Determination of the biaxial strain in the (0001) plane at which LiAlO2 (R-3m) attains a prescribed mean nearest-neighbour distance

For LiAlO2 (R-3m), the biaxial strain in the (0001) plane is sought at which the mean nearest-neighbour distance amounts to 1.9769 Å, with a tolerance of 0.0030 Å. Calculations with rSCAN in VASP serve to find it. The settings open to calculation are restricted to -2.4, -1.2, 0, +1.2 and +2.4 %.

The first run, at 0 %, gives 1.9515 Å. The value obtained so far is too low. Since stretching a crystal usually moves its atoms apart, the next run is made at +2.4 %, which gives 1.9784 Å.

With this result the target of 1.9769 Å is reached within the tolerance, and the search is ended. Interpolation between the runs places the exact value of 1.9769 Å at about +2.27 %.